The runs below search for the biaxial strain in the (111) plane that gives GaSb (zinc blende) a density of 5.56 g/cm³, allowing 0.02 g/cm³ either way. They were done with PET-MAD-S 1.6+D3(BJ) in UPET. The settings covered by the runs are -1.2, 0, +1.2 and +2.4 %. No other settings can be checked with this data.

The first run, at 0 %, gives 5.60 g/cm³. The value so far is too high. Since stretching a crystal usually lowers its density, the next run uses +1.2 %, which gives 5.50 g/cm³. No setting meets the tolerance. The target of 5.56 g/cm³ lies between the results for 0 % and +1.2 %, which are neighbouring settings, but neither result is close enough. The closest is 0 %, with 5.60 g/cm³. A straight line between the two results reaches 5.56 g/cm³ at about +0.5 %.